Selecting crystals of three elements by their refractive index

We looked for a refractive index of 2.14, within 0.04, among 9 crystals of three elements. One candidate at a time was calculated with PBE+D3(BJ) in Quantum ESPRESSO. Earlier calculations provide the band gap for every candidate. These values are given in the following table.

| candidate | structure | band gap (eV) |
|---|---|---|
| AlHO2 | Cmc2_1 | 5.451 |
| CdSnBr6 | R3 | 1.748 |
| AlPS4 | P-42c | 2.399 |
| BiSBr | Pnma | 1.865 |
| NaHO | P2_1/m | 3.372 |
| CdGeBr6 | R3 | 1.274 |
| CaZnCl4 | P2/m | 3.775 |
| RbHO | P2_1/m | 3.244 |
| BiBrO | P4/nmm | 2.173 |

The search is guided by a trend seen in earlier results for crystals of three elements. In these, a larger band gap is mostly accompanied by a lower refractive index. The first candidate was CaZnCl4, with a refractive index of 1.78. Since the value was below the target, we chose a crystal with a smaller band gap. The choice was AlPS4, at 2.399 eV, which gave 2.16. It is therefore the crystal that was looked for. The search required two runs.